# Zr3HfO8 (P-42m): reaching a target volume per atom by varying the biaxial strain in the (110) plane

Here I looked for the biaxial strain in the (110) plane that gives Zr3HfO8 (P-42m) a volume per atom of 11.053 Å³, allowing a deviation of 0.010 Å³. All runs used PBEsol in the unnamed code. Keep in mind that we can only run the calculations at -3, -2, -1 and 0 %, so the answer has to be one of those settings.

I started at -3 %, which gives 10.778 Å³. The current result is too low, and stretching a crystal usually gives it more volume. Putting those two together, the next setting to try was -2 %. It gave 10.793 Å³. Still not there, although the change went the right way. The next setting is -1 %, further on, and it gives 10.922 Å³. The last two points, joined by a straight line, hit the target at about 0.0 %. The nearest setting to that is 0 %, which comes out at 11.054 Å³. That is within the tolerance, so the search stops here.